### Finding the share of Pb replaced by Mg that gives PbSe (rock salt) a chosen maximum zone-centre vibration frequency

We look for the share of Pb replaced by Mg that brings the maximum zone-centre vibration frequency of PbSe (rock salt) to 221.83 cm⁻¹, with a tolerance of 7.00 cm⁻¹, using PET-OMAD-S calculations in UPET. Calculations can only be run at the following settings: 0, 25, 75 and 100 %.

At 0 %, the first calculation gives 74.35 cm⁻¹. At the extreme setting the value is too low. With no setting further out to try, the search has to continue on the opposite side, and 75 % is the next candidate. Its result is 167.34 cm⁻¹. Not far enough yet, so the next run goes further, to 100 %. The result is 220.78 cm⁻¹. The target of 221.83 cm⁻¹ is met within the tolerance, and the search ends here.

The runs discussed so far are summarised below, in the order in which they were performed.

| share replaced (%) | max. vibration at Γ (cm⁻¹) |
|---|---|
| 0 | 74.35 |
| 75 | 167.34 |
| 100 | 220.78 |